# Finding a target band gap among crystals that contain lithium

Which of 12 crystals that contain lithium has a band gap of 4.58 eV, within 0.20 eV? We calculate the band gap for one candidate at a time with revPBE+D3(BJ) in CP2K 2026.2. For each candidate, earlier calculations supply the formation energy, shown in the table that follows.

| candidate | structure | formation energy (eV/atom) |
|---|---|---|
| Cs2LiAsBr6 | P4/mmm | -1.428 |
| Cs2Li2Br3Cl | P4mm | -1.970 |
| Cs2LiBiBr6 | P4/mmm | -1.548 |
| K5LiSe3 | P-62m | -1.037 |
| Cs2LiInI6 | P4/mmm | -1.415 |
| LiGaSe2 | Ima2 | -0.854 |
| Cs2Li2BrCl3 | P-4m2 | -2.048 |
| Cs2LiInCl6 | P4/mmm | -1.790 |
| LiS3N | R-3c | -0.145 |
| CsLiBrCl | P4/nmm | -2.007 |
| Li3InSe2 | Cmme | -0.609 |
| CsLiCl2 | P4/nmm | -2.095 |

The search draws on earlier results for crystals that contain lithium, which show that a higher formation energy mostly comes with a smaller band gap. For the first candidate, Cs2LiBiBr6, the calculation yields a band gap of 0.38 eV. Too low, so we turn to CsLiCl2, whose formation energy of -2.095 eV/atom is lower. It gives 5.46 eV. From a straight line through the two latest points, the target lies at a formation energy of about -2.000 eV/atom. Among the rest, CsLiBrCl with -2.007 eV/atom is closest. It returns 4.50 eV. That identifies the crystal in question, which ends the search after three runs.